Ionisation energy among films with (100) faces

The question here is which of 11 films with (100) faces reaches an ionisation energy of 6.6 eV, give or take 0.1 eV. We calculated the ionisation energy one candidate at a time, using r2SCAN in GPAW.

From earlier calculations we already know the band gap for every candidate. These values are shown here:

\begin{tabular}{lrrr}
\hline
candidate & crystal structure & film & band gap (eV) \\
\hline
SnO2(100) & rutile & 7.3 Å & 2.2 \\
NbSi2BiO8(100) & I-4m2 & 10.2 Å & 2.0 \\
In3As2P(100) & I-4m2 & 4.3 Å & 1.8 \\
MgSb2O6(100) & P4\_2/mnm & 9.5 Å & 2.4 \\
Li2InSbSe4(100) & I-4m2 & 11.1 Å & 0.2 \\
B3Sb2As(100) & Imm2 & 3.6 Å & 1.1 \\
TlS(100) & I4/mcm & 3.8 Å & 1.4 \\
ZrHfS4(100) & I-4m2 & 10.1 Å & 1.3 \\
AlInAsP(100) & Pmn2\_1 & 4.1 Å & 2.2 \\
SrBrF(100) & P4/nmm & 8.3 Å & 5.0 \\
GaIn2Sb3(100) & Imm2 & 4.5 Å & 1.3 \\
\hline
\end{tabular}

Our choice was guided by earlier results for films with (100) faces, where those with a larger band gap mostly also have a higher ionisation energy.

1. The first candidate is TlS(100), and its ionisation energy comes out as 5.7 eV.
2. Since this is too low, the next candidate should have a larger band gap. We chose SnO2(100) (2.2 eV) and got 8.3 eV.
3. From a straight line through the last two results, the target lies at a band gap of about 1.7 eV. The nearest candidate left is In3As2P(100), with 1.8 eV, giving 5.3 eV.
4. A straight line through the last two results puts the target at a band gap of about 2.0 eV. Of the candidates left, NbSi2BiO8(100) comes nearest (2.0 eV), and it gives 6.6 eV.

This matches 6.6 eV within the tolerance, so the search is over.